The task is to find, among 10 sheets that contain molybdenum, the one with a density of states near the Fermi level of 0.20 states/eV per atom within 0.01 states/eV per atom. Calculations with PBE in the unnamed code treat the candidates one by one.

The following table gives the mean nearest-neighbour distance of each candidate from earlier calculations.

```
candidate,mean nearest-neighbour distance (Å)
ReMoO6,1.80
TaNbMo2Se8,2.57
MoTe2,2.75
TaWMo2Se8,2.56
NbMoSeS3,2.45
TaVMo2Se8,2.53
MoSnS4,2.45
MoSnSe3S,2.53
ZrTaMo2Se8,2.58
TiTaMo2Se8,2.55
```

Earlier results for sheets that contain molybdenum show that those with a larger mean nearest-neighbour distance mostly have a higher density of states near the Fermi level. This guides the choice of candidates.

The first candidate is ZrTaMo2Se8. Its density of states near the Fermi level is 0.65 states/eV per atom.

The result exceeds the target. The search moves to a smaller mean nearest-neighbour distance and takes ReMoO6 (1.80 Å), which gives 0.20 states/eV per atom.

The search ends here, after two runs, with this crystal as the answer.